We determine the strain along [001] under uniaxial stress at which the volume per atom of CdO (rock salt) reaches 12.96 Å³ within 0.01 Å³, using SCAN calculations in VASP 6.6.1. The accessible settings are limited to -4.5, -3, -1.5 and 0 %.

We start at 0 % and obtain 13.12 Å³. Physical reasoning sets the next step: stretching a crystal usually gives it more volume. As the value is too high, the search continues at -1.5 % and obtains 13.06 Å³. The linear estimate from the last two runs is about -4.0 %. At -4.5 %, nearest to it, the result is 12.97 Å³. This lies within the tolerance of the target, so the search ends after three runs.